Looking for a crystal with a chosen band gap among crystals that contain magnesium

The question here was which of the 10 crystals that contain magnesium reaches a band gap of 1.122 eV to within 0.100 eV. I used HSE06 in VASP 6.6.1 and calculated the candidates one after the other. The crystal structures used here had already been relaxed with r2SCAN. The table below lists the mean atomic mass of each candidate, which was already known.

| candidate | structure | mean atomic mass (u) |
|---|---|---|
| MgZn2Se2S | P3m1 | 58 |
| Mg6SeS5 | P-62m | 32 |
| Mg2TiSnO6 | Pmm2 | 31 |
| Mg6Te5Se | Cmmm | 72 |
| Mg3HgTe2S2 | P3m1 | 74 |
| Mg4PbSe2S3 | I4mm | 56 |
| RbMgCl3 | P6_3/mmc | 43 |
| Ca2Mg4Bi3As | P3m1 | 88 |
| MgTe | P4_2/mnm | 76 |
| Mg2FeBr6 | Fm-3m | 65 |

For crystals that contain magnesium, earlier results suggest that the band gap is mostly smaller when the mean atomic mass is higher. I used this rule to pick candidates. The search started with Mg3HgTe2S2, whose band gap turned out to be 1.263 eV. Because the result was too high, I looked for a higher mean atomic mass and chose MgTe at 76 u. I got 3.242 eV. The result for MgTe moved away from the target, against the rule of thumb, so the mean atomic mass is clearly not all that matters. I continued the search anyway. Because the result was too high, I looked for a higher mean atomic mass and chose Ca2Mg4Bi3As at 88 u. I got 1.040 eV. I took this crystal as the answer, having made three runs.